The shear strain between [100] and [001] is varied until the mean nearest-neighbour distance of Pt2Si (I4/mmm) comes to 2.4788 Å, within 0.0020 Å. The runs use RPBE in VASP. The search is limited to the settings 0, +1.12, +2.25 and +3.38 %, since runs are possible there and nowhere else.

The first setting is 0 %, and it gives 2.5023 Å.

An end setting was tried first, and the value it gave lies above the target. The remaining candidates are therefore all on one side. +1.12 % is next and yields 2.4910 Å.

By a linear estimate from the last two runs, the target lies at about +2.3 %. The next run uses the nearest setting, +2.25 %, and gives 2.4798 Å.

That meets the target within the tolerance, so the search finishes with three runs.